The aim is the strain along [001] under uniaxial stress that brings the volume per atom of Ta2NbC3 (C2/m) to 11.22 Å³ within 0.01 Å³. The calculations use PBE in GPAW. Calculations are available only at 0, +0.8, +1.6 and +2.4 %.

The first run, at +1.6 %, gives 11.31 Å³. The value so far is too high. Since stretching a crystal usually gives it more volume, the next run used +0.8 %, which gave 11.27 Å³. A straight line through the two most recent points meets the target near −0.20 %. The run at 0 %, the nearest possible setting, yields 11.22 Å³. This result lies within the tolerance, which ends the search after three runs.